## Searching crystals of space group I4/mcm for a chosen density

This example searches 11 crystals of space group I4/mcm for a density of 5.1 g/cm³, within 0.3 g/cm³. Using VASP with PBEsol, we calculate the candidates one by one.

For each candidate we already know the mean atomic mass, as the following table shows.

```
candidate	mean atomic mass (u)
VN2	26
Hf2C	123
Hf2Si	128
SrTiO3	37
BaZrO3	55
CsPbBr3	116
InTe	121
Pb	207
AlAsS3	40
TiPdO3	40
TiSb2	97
```

In earlier results for crystals of space group I4/mcm, the mean atomic mass and the density have mostly risen together, so that a higher mean atomic mass usually means a higher density. We follow this pattern when choosing the next candidate.

We begin with TiSb2. Its density comes out as 7.7 g/cm³. Too high. BaZrO3, with a lower mean atomic mass of 55 u, comes next. It yields 6.3 g/cm³. This is too high, so a crystal with a lower mean atomic mass comes next: SrTiO3, with 37 u. It gives 5.2 g/cm³. With this result the search ends: this crystal is the one that was looked for.